I looked for the biaxial strain in the (001) plane at which the density of Nb2AsP (Cc) reaches 7.18 g/cm³, within 0.01 g/cm³, by calculating it with r2SCAN in VASP. Only -1.6, -0.8, 0, +0.8 and +1.6 % can be used as settings.

The first run, at +1.6 %, gives 7.12 g/cm³.

The value so far is too low. Since stretching a crystal usually lowers its density, I moved to +0.8 %, which gave 7.18 g/cm³. The value is within the tolerance, so the search was complete after two runs.